We sought, among 15 crystals that contain hydrogen, a crystal with a band gap of 2.734 eV to within 0.200 eV. Candidates were calculated one after another with PBE using GPAW 26.7.0. These calculations were performed on structures relaxed earlier with PBEsol.

Below, each candidate is listed together with its known mean atomic mass.

```
candidate             structure  mean atomic mass (u)
KPH2SO3                      Cm                    19
Ca2MgSb2H4O10               P-1                    27
Li2H2SO5                   P2_1                    13
CaPbH4                   Pmn2_1                    42
NaMnH3         cubic perovskite                    16
MgZnH3F                    Amm2                    19
YAlAg2H8                    I-4                    28
KAuH2O2                      Pm                    45
KH                    rock salt                    20
CaMg3H8                    Immm                    10
NbBiH2O6                    R-3                    40
K3AuH4O4                   Imm2                    32
KNaH2O2                      Pm                    16
ZrH2                     I4/mmm                    31
ScBiH6                    Fm-3m                    32
```

For crystals that contain hydrogen, earlier results indicate that the band gap is mostly smaller where the mean atomic mass is higher. The search made use of this relation.

The first candidate, KH, gives a band gap of 3.728 eV. As the result exceeds the target, we turned to a crystal with a higher mean atomic mass, namely Ca2MgSb2H4O10 (27 u), which yields 2.825 eV. This crystal thus satisfies the target of 2.734 eV within the tolerance and is the one sought.